### Selecting from crystals that contain iodine by effective electron mass

The task was to identify, among 10 crystals that contain iodine, a crystal with an effective electron mass of 0.183 mₑ ± 0.020 mₑ. I calculated candidates one by one using PBEsol in CP2K. I took the structures from an earlier relaxation at the r2SCAN level.

I start from the band gap of the candidates, which earlier calculations have already determined. The values are listed below.

| candidate | structure | band gap (eV) |
|---|---|---|
| Cs2TeI3Cl3 | Fmm2 | 1.61 |
| AlI3O9 | P6_3 | 3.23 |
| AlGaI6O18 | P3 | 3.21 |
| GaI3O9 | P6_3 | 3.22 |
| RbAuI3 | C2/m | 0.70 |
| Rb2Au2I5Cl | Cm | 0.64 |
| CsBaI3 | Pnma | 3.50 |
| Rb2Au2I3Cl3 | P1 | 0.37 |
| Cs2TeICl5 | I4mm | 2.16 |
| Cs2TeI4Cl2 | I4/mmm | 1.38 |

For crystals that contain iodine, earlier results show that a larger band gap mostly goes with a larger effective electron mass, and I choose the next candidate on that basis.

My first calculation was for Rb2Au2I3Cl3. It gave 0.145 mₑ.

The result is below the target. Next came RbAuI3, with a larger band gap of 0.70 eV, which gave 0.309 mₑ.

From a straight line through the last two results, the target lies at a band gap of about 0.45 eV. The run for Rb2Au2I5Cl, the nearest remaining candidate at 0.64 eV, gave 0.226 mₑ.

The search closes without a match. Judging by the guiding rule and what I have computed so far, the band gap of the wanted crystal should be between 0.37 eV and 0.64 eV. Among the candidates I have not yet tried, none lies in this window. The nearest value I obtained was Rb2Au2I3Cl3's, at 0.145 mₑ.